A crystal with a volume per atom of 33.6 Å³, within a tolerance of 0.4 Å³, is sought among 11 crystals of two elements. Calculations are performed one crystal at a time, with WC in GPAW.

The table below lists the candidates together with their mean atomic mass, which is available beforehand.

<table>
<tr><th>candidate</th><th>structure</th><th>mean atomic mass (u)</th></tr>
<tr><td>PbTe</td><td>Cmcm</td><td>167</td></tr>
<tr><td>CuAg</td><td>P4/mmm</td><td>86</td></tr>
<tr><td>Al2Fe</td><td>I4/mmm</td><td>37</td></tr>
<tr><td>Ta3Sn</td><td>Cu3Au type</td><td>165</td></tr>
<tr><td>Al2Cu</td><td>I4/mmm</td><td>39</td></tr>
<tr><td>AlCo</td><td>R-3m</td><td>43</td></tr>
<tr><td>LiCl</td><td>CsCl type</td><td>21</td></tr>
<tr><td>GaAs</td><td>zinc blende</td><td>72</td></tr>
<tr><td>CoSi</td><td>P2_13</td><td>44</td></tr>
<tr><td>AgCl</td><td>rock salt</td><td>72</td></tr>
<tr><td>ZrCr2</td><td>cubic Laves</td><td>65</td></tr>
</table>

For crystals of two elements, earlier results indicate that the volume per atom is mostly larger where the mean atomic mass is higher. The candidates are chosen on this basis. Al2Fe was calculated first and yielded 12.6 Å³. To bring the value up, the next pick had a higher mean atomic mass. It was PbTe, whose mean atomic mass was 167 u, and the result was 33.8 Å³. The target of 33.6 Å³ is thereby met within the tolerance, and this crystal is identified as the one sought.